**Selection of a crystal by volume per atom from crystals of two elements**

To identify which of 12 crystals of two elements reaches a volume per atom of 15.195 Å³, within 0.800 Å³, the candidates are calculated in turn with N12 in VASP. Known values of the mean atomic mass are given for all candidates in the following table.

| candidate | structure | mean atomic mass (u) |
|---|---|---|
| TaC | rock salt | 96.5 |
| In2Rh | I4/mcm | 110.8 |
| InN | zinc blende | 64.4 |
| Ga3Os | P4_2/mnm | 99.8 |
| PbO | rock salt | 111.6 |
| GeN2 | Pa-3 | 33.5 |
| Ni8W | I4/mmm | 72.6 |
| GaSb | zinc blende | 95.7 |
| ZnTe | wurtzite | 96.5 |
| ZrO2 | fluorite | 41.1 |
| GeSb | Pmna | 97.2 |
| BeO | rock salt | 12.5 |

Earlier results for crystals of two elements indicate that a higher mean atomic mass mostly comes with a larger volume per atom, and the candidates are chosen with this in mind.

As the first candidate, BeO is calculated, and its volume per atom comes out as 5.806 Å³.

This is too low, so a crystal with a higher mean atomic mass is taken next: InN, with 64.4 u. It gives 15.412 Å³.

The crystal sought is thus found after two runs.